Which of 12 crystals that contain tin has a band gap of 1.653 eV, within 0.100 eV? The band gap is calculated for one candidate at a time with PBE in SIESTA 5.4.2. Structure relaxation was done separately, with LDA, before these calculations. The table below lists the mean atomic mass already known for each candidate.

| candidate | structure | mean atomic mass (u) |
|---|---|---|
| Ni3Cu3Sn2 | Pmm2 | 76 |
| Ge2SnTe2Se | P3m1 | 100 |
| Al2PdSn2 | P-3m1 | 80 |
| CdSnO3 | R-3 | 56 |
| MgSnN2 | R3m | 43 |
| Cd3Sn2TeSe4 | I4mm | 102 |
| ZrSnPb2O6 | R3m | 72 |
| Ni4CuAuSn2 | R-3m | 92 |
| KLaSn2O6 | P4/mmm | 51 |
| TiSi8SnC10 | Pm | 26 |
| Sr2TiSnO6 | P4mm | 44 |
| Ti3SnC4 | P-43m | 39 |

Among crystals that contain tin, a higher mean atomic mass mostly goes with a smaller band gap, according to earlier results. The search uses this.

For Sr2TiSnO6, the first candidate, the band gap comes out as 3.163 eV. The value is above the target, so Ni3Cu3Sn2 comes next. Its mean atomic mass, 76 u, is higher, and its result is 0.000 eV. A linear estimate from the last two results gives a mean atomic mass of about 59 u. The closest remaining candidate is CdSnO3 (56 u), which yields 1.274 eV. Linear estimate: mean atomic mass about 50 u. Nearest remaining candidate: KLaSn2O6, at 51 u. Result: 1.626 eV. The target value 1.653 eV is met by this crystal, and the search stops.